Our goal here is a maximum zone-centre phonon frequency without LO shift of 149 cm⁻¹ for ThAu2 (P6/mmm), within 1 cm⁻¹. We vary the pressure and calculate each setting with PBEsol in the unnamed plane-wave code. We can only run calculations at 0, 1.5, 3, 4.5 and 6 GPa, so those are the settings we have to work with.

We start at 0 GPa and get 146 cm⁻¹. Starting at an end of the range, we get a value that is too low. That leaves one direction to search in. 3 GPa comes next and gives 152 cm⁻¹. A straight line through the last two runs hits the target at about 1.5 GPa. The nearest setting we can use is 1.5 GPa, and it gives 149 cm⁻¹. That falls inside the tolerance around the target, and we are done after three runs.

Here are all the runs we just went through, in the order we made them.

| pressure (GPa) | max. phonon at Γ, no LO shift (cm⁻¹) |
|---|---|
| 0 | 146 |
| 3 | 152 |
| 1.5 | 149 |